**Finding the share of In replaced by Al at which InN (zinc blende) reaches a given density**

In this example, the share of In replaced by Al is sought at which the density of InN (zinc blende) reaches 5.696 g/cm³, within 0.100 g/cm³. The question is answered by calculations with PBE in VASP 6.6.1. It should be kept in mind that runs are possible at 0, 25, 50, 75 and 100 % and at no other settings.

The search is started at 50 %, where 5.376 g/cm³ is obtained. Here the result lies too low. To find out which way to go, a second run is needed, and it is made at 25 %. A value of 6.108 g/cm³ is obtained. The target of 5.696 g/cm³ lies between the results for the neighbouring settings 25 % and 50 %, but neither result is within the tolerance. No setting meets the target. The closest is 50 %, with 5.376 g/cm³. A straight line between the two results reaches the target at about 39 %.